# Which share of S replaced by Se gives FeS2 (Pnnm) the desired lattice parameter b

For FeS2 (Pnnm), we search for the share of S replaced by Se that gives a lattice parameter b of 5.691 Å within 0.020 Å. The runs use PBEsol in VASP 6.6.1. Calculations are available only at 0, 25, 50, 75 and 100 %.

Run one uses 25 % and gives 5.434 Å. The value lies below the target. A second run, at 50 %, gives 5.518 Å and shows the direction. The last step went the right way but not far enough. The next run, at 100 %, gives 5.694 Å. The target is reached within the tolerance. In total, three runs were made.